Matching a required formation energy within a set of crystals that contain zirconium

This search looked for a crystal among 11 crystals that contain zirconium whose formation energy was -0.62 eV/atom to within 0.10 eV/atom. Each candidate was calculated separately with PBE in VASP.

The table below gives the known mean atomic mass of each candidate.

| candidate | structure | mean atomic mass (u) |
|---|---|---|
| Zr3HfC2N2 | Cmmm | 63.02 |
| Ca2ZrTiO6 | Pmm2 | 31.52 |
| Dy3Zr7Cr3As3 | P-62m | 94.18 |
| Zr6Hf2Co3Ni | C222 | 94.98 |
| Zr3HfO8 | I-42m | 48.35 |
| ZrHfHg2Si2 | P-3m1 | 121.18 |
| ZrVFe | Amm2 | 66.00 |
| Zr2Hf2Ni7Ge6 | Fmmm | 81.53 |
| Sr3Zr2SnO9 | P4/mmm | 47.20 |
| CaZrHfPbO6 | R3m | 61.30 |
| ZrCrNi2B2 | P-62m | 47.04 |

Earlier results for crystals that contain zirconium showed that those with a higher mean atomic mass mostly had a higher formation energy. This guided the choice of candidates. For the first candidate, Sr3Zr2SnO9, the calculated formation energy was -2.92 eV/atom. The value was too low. The search moved to a higher mean atomic mass with Dy3Zr7Cr3As3 (94.18 u), which gave -0.28 eV/atom. The last two results, joined by a straight line, suggested a mean atomic mass of about 88.13 u. The next run was therefore for Zr2Hf2Ni7Ge6, at 81.53 u, and gave -0.61 eV/atom. The tolerance was met with this crystal, and the search ended.